**Matching a target density within crystals that contain titanium**

The question here is which of 9 crystals that contain titanium has a density of 6.1 g/cm³, within 0.1 g/cm³. We calculate the density for one candidate at a time with PBE in SIESTA. We already have the mean atomic mass for each candidate, so we list it here:

```
candidate,structure,mean atomic mass (u)
HfTiB2,Pmc2_1,62
TiW5N6,C2/m,88
TiCo2Sn,Heusler,71
HfTi3AlN3,P-3m1,49
Ti3NbN4,Cmmm,37
TiNb,CsCl type,70
PbTiO3,R3m,61
TiIrSi2,P2_1/m,74
TiCrO3,R-3,30
```

Earlier results for crystals that contain titanium show that those with a higher mean atomic mass mostly have a higher density. We use that to pick the next candidate.

1. First up is TiCo2Sn, with a density of 8.3 g/cm³.
2. That is too high, so we pick a crystal with a lower mean atomic mass next: HfTi3AlN3, whose mean atomic mass is 49 u. It gives 6.7 g/cm³.
3. From the last two results, a straight line suggests a mean atomic mass of about 41 u. Among the remaining crystals, Ti3NbN4 with 37 u is closest. It gives 6.1 g/cm³.

This is close enough to the target of 6.1 g/cm³, so the search ends with this crystal after three runs.